## Finding the pressure that gives In2TeC (R-3m) a chosen volume per atom

The question is which pressure brings the volume per atom of In2TeC (R-3m) to 19.552 Å³, within 0.020 Å³. Calculations with PET-OMAD-S in UPET answer it. Runs are possible only at 0, 0.5, 1 and 1.5 GPa.

The search starts at 0 GPa. The result is 19.902 Å³. So far the result is too high. Since pressure lowers the volume per atom, the next setting is 1 GPa. It gave 19.664 Å³. The linear estimate from the last two runs is about 1.47 GPa. The closest setting on offer is 1.5 GPa. The result is 19.552 Å³. This is within the tolerance. The search ends.